## The formation energy we want: a search through crystals that contain yttrium

You want to know which of 10 crystals that contain yttrium comes to a formation energy of -1.339 eV/atom, give or take 0.070 eV/atom. I work through them one at a time with MACE-MPA-0 in MACE. Earlier calculations give the mean nearest-neighbour distance for each candidate, listed below.

```
candidate,structure,mean nearest-neighbour distance (Å)
YGaO3,P6_3/mmc,2.0049
La2YAlO6,P-6m2,2.1269
Y4P2Se3,P-6m2,2.8274
YCo4Si,P-6m2,2.4542
Y2ScAlN4,R-3m,2.2747
Y3InN,Pm-3m,2.6187
YBO3,cubic perovskite,1.8956
LaYAu2O4,P-6m2,2.1154
Lu2Y2S5O,C2,2.4768
Y2Sc2InN5,R3m,2.3446
```

For crystals that contain yttrium, earlier results show the mean nearest-neighbour distance and the formation energy mostly rising together. I use this to pick the next candidate.

First comes YGaO3. Its formation energy is -2.869 eV/atom.

Too low, so I move to a larger mean nearest-neighbour distance. YCo4Si has 2.4542 Å and comes out at -0.366 eV/atom.

A linear estimate places the target at a mean nearest-neighbour distance near 2.2795 Å. Among the remaining crystals, Y2ScAlN4 with 2.2747 Å is closest. It gives -1.539 eV/atom.

Going by a straight line through the last two results, the target lies near a mean nearest-neighbour distance of 2.3053 Å. The closest remaining candidate is Y2Sc2InN5, at 2.3446 Å, which gives -1.380 eV/atom.

This lies within the tolerance, so the search ends with this crystal after four runs.